# Setting the volume per atom of SiSn (P3m1) through the biaxial strain in the (11-20) plane

For SiSn (P3m1), the biaxial strain in the (11-20) plane is sought at which the volume per atom comes to 27.5 Å³ within 0.1 Å³. The runs use PBEsol in VASP. Calculations are available only at the following settings: -2, -1, 0, +1 and +2 %.

The first run, at -1 %, gives 26.5 Å³. The value so far is too low. Since stretching a crystal usually gives it more volume, the next run uses 0 %, which gives 26.8 Å³. The last two runs, joined by a straight line, meet the target at about +2.3 %. The run at +2 %, the nearest available, gives 27.5 Å³. The result meets the target of 27.5 Å³ within the tolerance, so no further run is needed. The search took three runs.